# Matching a desired band gap across crystals that contain zinc

Among 12 crystals that contain zinc, we searched for one with a band gap of 1.73 eV, within 0.20 eV, calculating one candidate at a time with the unnamed plane-wave code at the r2SCAN level. From earlier calculations, the mean nearest-neighbour distance is available for all candidates. These values are listed below.

```
candidate            mean nearest-neighbour distance (Å)
Mg2ZnCd2Te5 (R3m)                                  2.761
Mg2Zn3SeS4 (R3m)                                   2.374
LiZnAuSn (F-43m)                                   2.830
MgZnIN (R3m)                                       2.393
ZnCuAgSnSe4 (I-4)                                  2.465
Zn3Hg2S5 (R3m)                                     2.385
Li2ZnSiS4 (Pmn2_1)                                 2.217
Zn2Cd3Te5 (R3m)                                    2.734
ZnCd3O4 (P-43m)                                    2.061
Mg3ZnO4 (Cmmm)                                     2.100
MgZnAl2Ga2O8 (Imm2)                                1.933
ZnCd2S3 (Imm2)                                     2.406
```

Earlier results for crystals that contain zinc show that those with a larger mean nearest-neighbour distance mostly have a smaller band gap. This guides the choice among the candidates.

The search starts with Li2ZnSiS4, which yields a band gap of 3.41 eV.

The value lies above the target, and the next candidate, ZnCd2S3, has a larger mean nearest-neighbour distance of 2.406 Å. It yields 1.77 eV.

Since this lies within the tolerance, this crystal is the one that was looked for, and two runs were needed in all.